We look for a work function of 4.1 eV, within 0.1 eV, among 8 films with (10-10) faces that contain oxygen, calculating one candidate at a time with PBE in the unnamed plane-wave code.

The table below lists the mean nearest-neighbour distance of every candidate, taken from earlier calculations.

| candidate | crystal structure | film | mean nearest-neighbour distance (Å) |
|---|---|---|---|
| LaCuO2(10-10) | R-3m | 7.8 Å | 1.9087 |
| Ta2NbO6(10-10) | P-3m1 | 6.3 Å | 1.9572 |
| Ti3S2O(10-10) | – | 8 Å, O at the surface | 2.2970 |
| Mg2CdO3(10-10) | P-3m1 | 10.8 Å | 2.0432 |
| Ag2O(10-10) | CdI2 type | 11.1 Å | 2.2508 |
| MgCdO2(10-10) | R-3m | 4.5 Å | 2.0180 |
| CoPdO2(10-10) | R-3m | 4.1 Å | 1.8671 |
| Ti2O(10-10) | CdI2 type | 12.9 Å | 2.0914 |

Among films with (10-10) faces that contain oxygen, a larger mean nearest-neighbour distance mostly goes with a smaller work function, according to earlier results. This helps us choose. The calculation for Ti3S2O(10-10), the first candidate, gives 2.6 eV. Too low. We pick a crystal with a smaller mean nearest-neighbour distance, Mg2CdO3(10-10) (2.0432 Å), and get 3.7 eV. A linear estimate from the last two results points to a mean nearest-neighbour distance near 1.9509 Å. The closest remaining candidate is Ta2NbO6(10-10), at 1.9572 Å, which gives 4.1 eV. So this is the crystal we wanted, found after three runs.